Calculations with PBEsol in Quantum ESPRESSO, one candidate at a time, should find which of 11 crystals of space group Pmm2 that contain arsenic has an effective hole mass of 0.127 mₑ within 0.008 mₑ. Earlier calculations give the minimum direct gap of each candidate, as the following table lists.

| candidate | minimum direct gap (eV) |
|---|---|
| B3AsP2 | 1.152 |
| Al2In2Sb3As | 0.308 |
| AlGaAsP | 1.330 |
| Ga3InAs2P2 | 0.566 |
| Al2Ga4AsP5 | 1.447 |
| Al3InSb2As2 | 0.384 |
| CaMgAsBr | 1.219 |
| Al2In4AsP5 | 1.037 |
| Ga4As3P | 0.724 |
| AlGa5As3P3 | 1.243 |
| AlGa3SbAs3 | 0.303 |

Earlier results for crystals of space group Pmm2 that contain arsenic guide the search. In these crystals, the effective hole mass is mostly larger when the minimum direct gap is larger. For AlGa5As3P3, the first candidate, the calculated effective hole mass is 0.171 mₑ. The result lies above the target. We therefore turn to B3AsP2, whose minimum direct gap of 1.152 eV is smaller, and obtain 0.267 mₑ. With B3AsP2, the result departs from the target despite the rule of thumb, so the minimum direct gap alone does not settle it. Since the value is too high, we choose Ga4As3P, with a smaller minimum direct gap of 0.724 eV. The calculation gives 0.119 mₑ. That matches the target of 0.127 mₑ, and the search stops after three runs.